Among 10 crystals that contain hafnium, the task is to find one with a formation energy of -0.582 eV/atom, within 0.060 eV/atom. The formation energy is calculated with PET-OMAD-S in UPET 0.3.1, one candidate at a time. Previous calculations provide the volume per atom for all candidates, summarised here.

```
candidate         volume per atom (Å³)
HfSiGeN4 (Pm)                    12.92
Hf3TiCN3 (P4mm)                  11.15
HfMoSi (Fmmm)                    15.88
HfNb3B8 (P6/mmm)                  9.25
ZrHfIn (Ima2)                    22.06
Zr2HfN3 (I4/mmm)                 11.64
Hf3Ge (Pm-3n)                    19.44
ZrHfC2 (P4/mmm)                  12.49
HfGe2Pb (P-4m2)                  29.84
HfGe2 (Cmcm)                     17.43
```

The selection is guided by a trend seen in earlier results for crystals that contain hafnium: a larger volume per atom mostly comes with a higher formation energy.

First, Zr2HfN3 is calculated, giving -1.966 eV/atom.

That is too low. A candidate with a larger volume per atom is needed, so ZrHfIn (22.06 Å³) comes next and gives -0.158 eV/atom.

From the last two results, a straight line reaches the target at a volume per atom of roughly 19.62 Å³. The remaining candidate closest to this is Hf3Ge, at 19.44 Å³, and it gives -0.297 eV/atom.

A straight line through the last two results puts the target at a volume per atom of about 14.07 Å³. Of the candidates left, HfSiGeN4 comes nearest, at 12.92 Å³, and it gives -0.937 eV/atom.

A linear estimate from the last two results places the target near a volume per atom of 16.54 Å³. The closest remaining candidate is HfMoSi (15.88 Å³), which gives -0.556 eV/atom.

The result lies within the tolerance, which makes this the crystal the search set out to find.